**Crystals that contain lithium with a prescribed Fermi velocity**

Among 12 crystals that contain lithium, we look for one with a Fermi velocity of 12.452 ×10⁵ m/s, to within 0.200 ×10⁵ m/s. Candidates are calculated one after another with r2SCAN+D3(BJ) in GPAW.

For each candidate, the mean atomic mass is already available:

```
candidate  structure  mean atomic mass (u)
Li2AuAs      Heusler                 71.44
LiIn       CsCl type                 60.88
LiMg2Hg      Heusler                 64.03
LiHg       CsCl type                103.77
Li3Pb          Fm-3m                 57.00
LiMg2Ag      Heusler                 40.86
Li3In          Fm-3m                 33.91
LiCd2Ge        F-43m                 76.10
LiAu       CsCl type                101.95
Li3Ag          Fm-3m                 32.17
Li2CuAs      Heusler                 38.09
Li3Ge          Fm-3m                 23.36
```

Among crystals that contain lithium, a higher mean atomic mass has mostly gone with a higher Fermi velocity in earlier results. The search uses this as a guide. The search begins with Li3Ge, which gives 7.930 ×10⁵ m/s. Too low. Next is a crystal with a higher mean atomic mass, namely LiCd2Ge (76.10 u), which gives 10.043 ×10⁵ m/s. To raise the result, LiHg is taken next, with a higher mean atomic mass of 103.77 u. It gives 12.472 ×10⁵ m/s. This crystal meets the target 12.452 ×10⁵ m/s within the tolerance, so it is the one sought. The search ends after three runs.